Search over share of Cu replaced by Ag for a chosen density of AlNiCu3 (Cm)

Search over share of Cu replaced by Ag for AlNiCu3 (Cm): the density should come to 8.37 g/cm³ within 0.04 g/cm³. Calculations: MACE-MPA-0, MACE. Only the settings 0, 33.3, 50, 83.3 and 100 % are open for runs.

First run at 83.3 %: 8.25 g/cm³. This is too low, but one point gives no direction. Trying 100 %, which gives 8.45 g/cm³. Result of the search: no suitable setting. The neighbouring settings 83.3 % and 100 % give results on either side of 8.37 g/cm³, both outside the tolerance. 100 % comes closest, with 8.45 g/cm³. On a straight line between the two results, 8.37 g/cm³ is reached at about 93 %.